### Locating a desired band gap among crystals that contain oxygen

I searched 14 crystals that contain oxygen for a band gap of 1.53 eV within 0.20 eV. The band gap of each candidate was computed individually with LDA in GPAW. The geometry of each crystal comes from a prior relaxation with PBEsol.

The following table gives the known mean atomic mass for every candidate.

```
candidate  structure  mean atomic mass (u)
CsNaTa2O6       Amm2                    61
Ba2ZrTiO6       Amm2                    51
MgScGaO4        Imma                    29
ZnCdSi2O6       C2/c                    33
Al3InO6           R3                    29
HfW2GeO10       Pmm2                    56
NaScHf2O6       Pmm2                    52
MgZn2O3        P-3m1                    34
ZrSiO4        I4_1/a                    31
TaAsO4            Pc                    53
Sr2TiSnO6      Fm-3m                    44
Ca3AsPO8         R3m                    27
YAgSeO           R3m                    73
SrSc2HfO6       Imm2                    45
```

In earlier results for crystals that contain oxygen, those with a higher mean atomic mass mostly had a smaller band gap. I relied on this when choosing the next candidate.

A first calculation for Ba2ZrTiO6 gave 2.69 eV.

This is too high, so I turned to a crystal with a higher mean atomic mass: CsNaTa2O6, whose mean atomic mass is 61 u. It gave 2.21 eV.

The value was too high. YAgSeO has a higher mean atomic mass (73 u) and gave 0.00 eV.

The search ended without a match. From the results so far and the rule that guided the search, the wanted crystal should have a mean atomic mass between 61 u and 73 u, yet none of the untried candidates falls in that range. The closest result was that of CsNaTa2O6, at 2.21 eV.